Searching crystals of four elements for a wanted mean nearest-neighbour distance

This section looks for a crystal among 12 crystals of four elements whose mean nearest-neighbour distance is 2.7994 Å, give or take 0.0500 Å. Candidates are calculated one by one with r2SCAN in VASP 6.6.1.

Below we list the mean atomic mass, which is already available for all candidates.

```
candidate   structure  mean atomic mass (u)
MgZn2CdO4          C2                 41.43
Zn3HgSe2S2         Cm                 77.35
TiSiSn2O8        P3m1                 36.78
ZrWMo2Si4        Pmm2                 72.41
BaGaBO4          Pnma                 40.27
ScP2S4I        P4/mmm                 45.26
YSc4In3N8          Pm                 45.33
LiGaPdCl6       P-31c                 43.98
Ca6P3Br2Cl       P31m                 44.05
Li2ScAsS4        C2/m                 32.75
K2AgSbI6        Fm-3m                106.92
Y4Zn2CuIr        R-3m                 92.77
```

Earlier results for crystals of four elements show that those with a higher mean atomic mass mostly have a larger mean nearest-neighbour distance, which helps guide the choice here.

The first candidate is Li2ScAsS4, with a mean nearest-neighbour distance of 2.5752 Å. The value falls short, so we move to Ca6P3Br2Cl, with a higher mean atomic mass of 44.05 u, and obtain 2.8336 Å. This crystal fits the target of 2.7994 Å, which ends the search.